Target: a volume per atom of 15.178 Å³ ± 0.040 Å³ for Ni3Sn2S2 (R-3m), by adjusting the share of Ni replaced by Co. Calculations: PBEsol, SIESTA 5.4.2. The calculations can be run at 0, 33.3, 66.7 and 100 % and at no other settings.

Starting at 66.7 %, the result is 15.338 Å³. That is too high, and one run does not show which way to go, so a second run is made at 33.3 %. It gives 15.636 Å³. A straight line through the last two runs reaches the target at about 85 %. The nearest available setting is 100 %, which gives 15.160 Å³. This matches the target of 15.178 Å³ within tolerance. The search stops after three runs.